Search among 13 crystals that contain yttrium for an effective electron mass of 0.98 mₑ, tolerance 0.03 mₑ. Method: PBEsol in the unnamed code, one candidate per run. From earlier calculations, the band gap of every candidate is known. It is listed below.

```
candidate          band gap (eV)
YMg2TaO6 (P4/mmm)           0.47
YInO3 (R3c)                 2.66
YGa4N5 (C2/m)               1.50
Y2ScInF12 (I-42m)           5.50
Y2Se3 (Immm)                1.12
YGaInN3 (P3m1)              1.20
Y3InO6 (Pc)                 3.61
YAl4Ga4InN10 (Pm)           1.15
YCdBrO2 (P2_1/m)            2.34
YGaIn2O6 (P-6m2)            1.42
YTaO4 (Cmc2_1)              3.61
YSc3InN5 (Imm2)             0.48
YInCdO4 (R3m)               1.01
```

The choice follows a trend seen in earlier results. For crystals that contain yttrium, those with a larger band gap mostly have a larger effective electron mass.

Start: YInO3, with an effective electron mass of 0.38 mₑ. Too low. We choose Y2ScInF12, with a larger band gap of 5.50 eV. It gives 0.96 mₑ. The target was 0.98 mₑ. This crystal meets it, so the search stops.